The question here is which pressure sets the lattice parameter a of BaO (NiAs type) to 3.6107 Å, within 0.0100 Å, and we answer it with HSE06 calculations in VASP. Only the settings 0, 4, 8, 12 and 16 GPa are open to calculation.

A first calculation at 0 GPa gives 3.7806 Å. The value so far is too high. Since pressure usually shortens the lattice parameters, the next run moves to 4 GPa, which gives 3.7153 Å. From a linear estimate through the last two runs, the target lies at about 10.4 GPa. The closest setting we can use is 12 GPa, which gives 3.6160 Å. The result meets the target within the tolerance, and the search stops after three runs.